The question is which of 10 crystals of the CdI2 type has a maximum zone-centre phonon frequency without LO shift of 233.25 cm⁻¹, within 6.00 cm⁻¹. We calculate the maximum zone-centre phonon frequency without LO shift one candidate at a time with PET-MAD-S 1.6 in UPET 0.3.1. Each candidate's mean atomic mass is known beforehand and is listed here.

<table>
<tr><th>candidate</th><th>mean atomic mass (u)</th></tr>
<tr><td>Al2In</td><td>56.26</td></tr>
<tr><td>Cu2Rh</td><td>76.67</td></tr>
<tr><td>PdTe2</td><td>120.54</td></tr>
<tr><td>Al2Cu</td><td>39.17</td></tr>
<tr><td>Al2Sn</td><td>57.56</td></tr>
<tr><td>Al2Pb</td><td>87.05</td></tr>
<tr><td>NbMo2</td><td>94.94</td></tr>
<tr><td>Al2Ni</td><td>37.55</td></tr>
<tr><td>Mg2Pb</td><td>85.27</td></tr>
<tr><td>In2Cu</td><td>97.73</td></tr>
</table>

Earlier results for crystals of the CdI2 type show that a higher mean atomic mass mostly goes with a lower maximum zone-centre phonon frequency without LO shift. We use that to guide the choice. Starting with Al2In, we get a maximum zone-centre phonon frequency without LO shift of 298.90 cm⁻¹. Above target, so on to Mg2Pb, where the mean atomic mass is higher (85.27 u). It gives 248.64 cm⁻¹. From the last two runs, a linear estimate suggests a mean atomic mass near 94.15 u. NbMo2 is closest among the rest at 94.94 u, and it comes out at 236.45 cm⁻¹. So this is the one, and the search ends here.